## Control of the volume per atom of Ga2SeS (R3m) by biaxial strain in the (0001) plane

We determine, with r2SCAN+D3(BJ) in VASP, the biaxial strain in the (0001) plane at which Ga2SeS (R3m) attains a volume per atom of 23.64 Å³ to within 0.05 Å³. Calculations are available only at -1, 0, +1 and +2 %.

We begin at 0 % and obtain 22.93 Å³. Because stretching a crystal usually gives it more volume, a value that is too low points to +1 %. It gives 23.27 Å³. Linear estimation puts the target at about +2.1 %. The nearest setting available is +2 %, giving 23.61 Å³. The result lies within tolerance, so the search stops after three runs.